Which of the 13 crystals of three elements has a bulk modulus of 61.5 GPa, within 6.0 GPa? We calculate the bulk modulus of one candidate after another with PBEsol in VASP. From earlier calculations, the volume per atom of each candidate is already known, and the values are listed below.

| candidate | structure | volume per atom (Å³) |
|---|---|---|
| Mg3CdTe4 | Pm | 33.617 |
| TiHgPd2 | Heusler | 16.024 |
| La2CdS4 | spinel | 27.956 |
| NbSiAs | P4/nmm | 15.849 |
| TiInN2 | P4/mmm | 11.111 |
| Sc2Si2O7 | C2/m | 11.502 |
| LiGaAg2 | Heusler | 15.225 |
| MgZn5Te6 | Pmm2 | 28.818 |
| KBiO3 | cubic perovskite | 15.012 |
| ZrPd2Si2 | I4/mmm | 15.556 |
| BaBrF | P4/nmm | 24.852 |
| MgCdSe2 | R-3m | 21.380 |
| K3LiBr4 | Pm-3m | 32.338 |

Earlier results for crystals of three elements show that those with a larger volume per atom mostly have a lower bulk modulus, and we use this to guide the choice of the next candidate. For the first candidate, LiGaAg2, the calculation gives 83.7 GPa. The value is too high. A larger volume per atom should help, so we take TiHgPd2, whose volume per atom is 16.024 Å³, and obtain 169.1 GPa. The result for TiHgPd2 moved away from the target, against the rule of thumb, so the volume per atom is not all that counts. The search continues nonetheless. Since the result is above the target, we turn to a crystal with a larger volume per atom, namely MgZn5Te6 (28.818 Å³). It gives 47.4 GPa. On a straight line through the last two points, the target corresponds to a volume per atom of about 27.336 Å³. We therefore take La2CdS4, whose volume per atom of 27.956 Å³ is the closest left, and obtain 59.4 GPa. This is the crystal we were looking for, so the search ends here after four runs.